## The transverse speed of sound of crystals that contain silicon: finding a suitable crystal

Which of 15 crystals that contain silicon has a transverse speed of sound of 3.459 km/s, within 0.100 km/s? To answer this, we calculate the transverse speed of sound of one candidate after another with MACE-MPA-0 in MACE 0.3.16. The mean atomic mass of each candidate is already known and is listed below.

| candidate | mean atomic mass (u) |
|---|---|
| SiGe5N8 (R-3m) | 36 |
| CoNiSi (half-Heusler) | 49 |
| SiGe8Sn3 (P31m) | 80 |
| TiSi2GeO8 (P-1) | 25 |
| NiPdPt6Si8 (Pm) | 98 |
| Ba2SiGeO6 (P2_1) | 47 |
| Co2NiPt5Si8 (Cm) | 86 |
| ZrHfCo2Ni2Si4 (C222) | 62 |
| HfTaSiC (R3m) | 100 |
| Ni3IrSiGe3 (Pm) | 77 |
| VSiO4 (I4_1md) | 24 |
| ZrPtSiGe (Pmm2) | 97 |
| Si7SnC8 (F-43m) | 26 |
| NbSi2 (P6_222) | 50 |
| Si3Sn9O16 (C222) | 50 |

Among crystals that contain silicon, a higher mean atomic mass has mostly gone together with a lower transverse speed of sound in earlier results. We use this tendency to choose among the candidates. The search starts at NiPdPt6Si8, whose calculated transverse speed of sound is 2.481 km/s. Since the value is too low, the next candidate should have a lower mean atomic mass. We choose Ni3IrSiGe3 (77 u), which gives 2.579 km/s. This is too low, so a crystal with a lower mean atomic mass is taken next: ZrHfCo2Ni2Si4, with a mean atomic mass of 62 u. It gives 3.455 km/s. The result matches the target of 3.459 km/s within the tolerance, so this is the crystal we were looking for.